**Matching the mean nearest-neighbour distance of GaIn5As6 (Cm) to a target by changing the biaxial strain in the (001) plane**

The aim is to find the biaxial strain in the (001) plane at which GaIn5As6 (Cm) has a mean nearest-neighbour distance of 2.6324 Å, to within 0.0010 Å. Calculations use MACE-MPA-0 in MACE. The available settings are 0, +1.2, +2.4 and +3.6 %. No other settings can be run.

We start at +2.4 %. The result is 2.6386 Å. The value so far is too high. Since stretching a crystal usually moves its atoms apart, the next setting is 0 %. It gives 2.6209 Å. A straight line through the last two runs reaches the target at about +1.6 %. The nearest available setting is +1.2 %. It gives 2.6317 Å. This value is within the tolerance of the target. The search took three runs in total.

Table of all runs, in the order carried out:

```
strain (%)	mean nearest-neighbour distance (Å)
2.4	2.6386
0	2.6209
1.2	2.6317
```